Which of 9 films that contain bromine has an electron affinity of 1.3 eV, within 0.1 eV? Candidates are calculated one at a time with HSE06@PBE in GPAW. Before these calculations, all crystal structures had been relaxed with PBE. From earlier runs, the band gap of each candidate is as follows.

```
candidate        crystal structure                               film  band gap (eV)
Si4Br(111)                       –  13 Å, H-capped, Br at the surface            1.5
Mg2PBr(11-20)                  R3m                              8.5 Å            1.9
Li3AgBrCl3(100)               I4mm                             10.3 Å            4.2
WSBr(001)                    F-43m                             10.1 Å            1.5
Cs2BrCl(10-10)                R-3m                              5.9 Å            5.0
CsPbBr3(100)                I4/mcm                              8.3 Å            3.4
Cs2PtBr4F2(110)                  –              8 Å, F at the surface            2.9
K2PtBr6(111)                 Fm-3m                             18.3 Å            2.3
Cd3Br2F4(111)                    –            10 Å, Br at the surface            3.1
```

Within films that contain bromine, earlier results mostly pair a larger band gap with a smaller electron affinity. The selection follows this. The search starts with Si4Br(111), whose electron affinity comes out at 4.2 eV. Above target, so the next pick is Cs2BrCl(10-10), whose band gap, 5.0 eV, is larger. Result: 1.2 eV. This is the crystal we were looking for, so the search stops here.